# Searching crystals of four elements for a wanted longitudinal speed of sound

We have 10 crystals of four elements to choose from. We want one with a longitudinal speed of sound of 3.44 km/s, give or take 0.10 km/s. Each candidate is calculated in turn with MACE-MPA-0+D3(BJ) in MACE.

Here is the mean nearest-neighbour distance of each candidate, as found in earlier calculations.

```json
[
  {"candidate": "CaCdSn2O6 (R3)", "mean nearest-neighbour distance (Å)": 2.11},
  {"candidate": "Al2In2Bi3P (Pmm2)", "mean nearest-neighbour distance (Å)": 2.61},
  {"candidate": "Al3In2As4P (Imm2)", "mean nearest-neighbour distance (Å)": 2.47},
  {"candidate": "K2PtIBr3 (Amm2)", "mean nearest-neighbour distance (Å)": 2.75},
  {"candidate": "Ga4Te2SeS (Pm)", "mean nearest-neighbour distance (Å)": 2.46},
  {"candidate": "GaBSbP (P3m1)", "mean nearest-neighbour distance (Å)": 2.16},
  {"candidate": "VCu3Se3S (R3m)", "mean nearest-neighbour distance (Å)": 2.29},
  {"candidate": "Hf2GeN2O3 (Cmc2_1)", "mean nearest-neighbour distance (Å)": 1.99},
  {"candidate": "ZnBeHgTe3 (Cm)", "mean nearest-neighbour distance (Å)": 2.54},
  {"candidate": "MgZnFeH6 (F-43m)", "mean nearest-neighbour distance (Å)": 1.70}
]
```

Earlier results give us a rule of thumb for crystals of four elements. When the mean nearest-neighbour distance is larger, the longitudinal speed of sound is mostly lower. This guides which candidate we try. We start with Hf2GeN2O3. The result is 5.33 km/s. The result is too high. We move to a larger mean nearest-neighbour distance and take Al3In2As4P (2.47 Å). It gives 5.16 km/s. We are above the target. So we look for a larger mean nearest-neighbour distance. K2PtIBr3, at 2.75 Å, gives 2.33 km/s. From the last two results, a straight line points to a mean nearest-neighbour distance of roughly 2.64 Å. We take Al2In2Bi3P, with 2.61 Å, as the closest. It gives 3.29 km/s. Using a straight line through the last two results, we aim for a mean nearest-neighbour distance near 2.59 Å. The best match left is ZnBeHgTe3, at 2.54 Å. It gives 3.52 km/s. So the search ends here, after five runs. This is the crystal we wanted.